The biaxial strain in the (0001) plane at which the volume per atom of Pd (P6_3/mmc) reaches 16.07 Å³, within 0.01 Å³, is determined from calculations with GFN1-xTB in tblite. The set of settings for which runs are possible is limited to 0, +1, +2 and +3 %.

A first run at 0 % gives 15.84 Å³.

It is known that stretching a crystal usually gives it more volume. With the value so far too low, +1 % was therefore calculated next, giving 15.91 Å³.

A linear estimate from the last two runs places the target at about +3.3 %. The calculation is therefore performed at +3 %, the closest available setting, and yields 16.08 Å³.

Since the deviation from 16.07 Å³ is within the tolerance, this setting was accepted and the search was terminated after three runs.